# A scan over the strain along [001] under uniaxial stress to reach a wanted mean nearest-neighbour distance for ZrHfCN (P2/m)

We want to find the strain along [001] under uniaxial stress that brings the mean nearest-neighbour distance of ZrHfCN (P2/m) to 2.2850 Å, give or take 0.0008 Å, using MACE-MPA-0 in MACE. Runs can be done at -1.5, -1, -0.5 and 0 %, but not at any setting in between or beyond.

At 0 %, the first result is 2.2999 Å. The value we have is too high, and we know that stretching a crystal usually moves its atoms apart. That points us to -1 %. This run gives 2.2901 Å. Drawing a straight line through the last two points puts the target near -1.52 %, so we run at -1.5 %, the closest setting available, and get 2.2845 Å. This result is close enough, so no further runs are needed.